This page tracks a search for the pressure that brings the volume per atom of SiC (Pmma) to 10.1 Å³ within 0.1 Å³, with each run done in GPAW 26.7.0 at the r2SCAN level. The settings open to us are 0, 2, 4 and 8 GPa, and no runs are possible in between.

Starting from 2 GPa, the result is 10.5 Å³. Our current value is too high. Physics points the way here: pressure lowers the volume per atom. Following that, we moved to 4 GPa and obtained 10.4 Å³. From a straight line through the previous two points, the target should lie at roughly 10.0 GPa. Running at the nearest setting, 8 GPa, gives 10.1 Å³. That is close enough to the target of 10.1 Å³, and no further runs are needed.